Locating a prescribed elastic constant C11 among crystals that contain sulfur

Target: an elastic constant C11 of 325.00 GPa within 8.00 GPa. Candidates: 16 crystals that contain sulfur. Calculations: PET-OMat-S, UPET 0.3.1, one at a time.

For each candidate, the volume per atom is already available from earlier calculations:

```
candidate   structure  volume per atom (Å³)
LaVSO2         P4/mmm                 15.46
CuGeTeS           R3m                 19.99
ZnS          wurtzite                 20.23
TiWCS           P-6m2                 12.67
Cd6Te2SeS3       P3m1                 30.00
MgHgS2          I-42d                 24.90
SnPb3Te2S2     P4/mmm                 31.10
FeNi2Bi3S8       R-3m                 21.26
GeSnSeS           R3m                 24.71
CuSbS2            R3m                 22.62
Ba2HfSe2S2     I4/mmm                 29.27
AgSbS2            R3m                 24.19
ZnCdSeS          P3m1                 24.88
LiGaS2           R-3m                 16.79
AgGaS2          I-42d                 22.11
MgPbSeS          P3m1                 31.39
```

In earlier results for crystals that contain sulfur, the elastic constant C11 is mostly lower where the volume per atom is larger. This is used to select among the candidates. First, CuGeTeS. Result: 86.44 GPa. The result falls short of the target. Next: LaVSO2, whose volume per atom is smaller (15.46 Å³). Result: 241.57 GPa. Linear estimate from the last two results: volume per atom about 13.02 Å³. Closest remaining candidate: TiWCS, at 12.67 Å³. Result: 322.11 GPa. This meets the target of 325.00 GPa, so the search ends with this crystal.